Using PBE in VASP, the effective electron mass of 11 crystals that contain tin is calculated one at a time until one comes to 0.12 mₑ, within 0.02 mₑ.

We already have the band gap of each candidate from earlier calculations. I have listed them here:

| candidate | structure | band gap (eV) |
|---|---|---|
| Ba2SrZrSn2O9 | P3m1 | 2.479 |
| Mg4Si3SnN8 | R3m | 0.817 |
| Cs2SnI3BrCl2 | Cm | 0.744 |
| Cs2RbSn3Br9 | P-3m1 | 0.627 |
| Si2SnC3 | Cm | 0.926 |
| HfGe2SnO8 | P-4m2 | 0.809 |
| LaTaSn2O6 | R-3 | 2.470 |
| MgSnN2 | P-4m2 | 0.758 |
| Si3SnO8 | R3m | 3.062 |
| CaNb2Sn3O9 | P-3m1 | 2.130 |
| GeSnC14 | Amm2 | 1.851 |

What helps here is that, for crystals that contain tin, earlier results show a larger band gap mostly going with a larger effective electron mass. I picked candidates on that basis.

The first calculation, for LaTaSn2O6, gave 0.46 mₑ.

Too high, so the search moved to a smaller band gap. The next candidate, Mg4Si3SnN8 with 0.817 eV, gave 0.22 mₑ.

That is too high, so the next candidate has a smaller band gap: Cs2RbSn3Br9, with 0.627 eV. It gave 0.13 mₑ.

Since that is close enough to 0.12 mₑ, this crystal is the one the search was meant to find, and the search ends after three runs.